Among 11 crystals with the Heusler structure, we seek one whose density of states near the Fermi level is 0.53 states/eV per atom within 0.02 states/eV per atom, calculating candidates one by one with PBE in GPAW 26.7.0. The table below lists the volume per atom of every candidate, taken from earlier calculations.

\begin{tabular}{lr}
\hline
candidate & volume per atom (Å³) \\
\hline
VMn2Si & 11.449 \\
AlGaNi2 & 12.284 \\
Ta2CoMo & 15.724 \\
AlCu2Ag & 14.202 \\
LiCdPd2 & 15.914 \\
YInAu2 & 21.435 \\
Li2AgSn & 17.483 \\
MnFe2Si & 10.977 \\
Al2CoRu & 12.692 \\
ZrCu2Au & 15.726 \\
LuInCu2 & 17.711 \\
\hline
\end{tabular}

The choice is guided by earlier results for crystals with the Heusler structure: in these, a larger volume per atom mostly comes with a lower density of states near the Fermi level.

Calculation starts with Li2AgSn, whose density of states near the Fermi level comes out at 0.30 states/eV per atom. This is too low, so a crystal with a smaller volume per atom is next: AlCu2Ag, with 14.202 Å³. It gives 0.27 states/eV per atom. Contrary to the rule of thumb, AlCu2Ag takes the value further from the target, which shows that the volume per atom alone does not decide it. The search goes on. Since the result falls short of the target, the next choice is MnFe2Si, whose volume per atom of 10.977 Å³ is smaller. It yields 1.02 states/eV per atom. A straight line through the last two results puts the target at a volume per atom of about 13.084 Å³. Of the remaining candidates, Al2CoRu comes nearest with 12.692 Å³ and gives 0.53 states/eV per atom. With this result the crystal sought is found, and no further candidates are examined.